The goal was to identify which of 9 crystals that contain iron has a Fermi velocity of 2.7 ×10⁵ m/s to within 0.1 ×10⁵ m/s. For this purpose, the Fermi velocity was calculated with revPBE in GPAW, one candidate after another. The structures entering the calculations were taken from an earlier relaxation with PBEsol. The known values of the mean atomic mass for the candidates are collected in the following table.

| candidate | mean atomic mass (u) |
|---|---|
| MnFeNiPd (P3m1) | 69 |
| Fe2CoNi (P4/mmm) | 57 |
| AlFe (CsCl type) | 41 |
| FeCoNiPd (Pmmm) | 70 |
| FePd (CsCl type) | 81 |
| FeCoNiPt (Pmmm) | 92 |
| FeSi (zinc blende) | 42 |
| FeO (P4_2/mmc) | 36 |
| FeW3 (R-3m) | 152 |

Since earlier results for crystals that contain iron show that a higher Fermi velocity is mostly found where the mean atomic mass is higher, the search was directed accordingly. The search started with Fe2CoNi, whose Fermi velocity comes out as 2.5 ×10⁵ m/s. The value falls short of the target, and we therefore selected MnFeNiPd, whose mean atomic mass of 69 u is higher. Its calculation gives 2.7 ×10⁵ m/s. This candidate is accordingly the crystal in question, which brought the search to an end.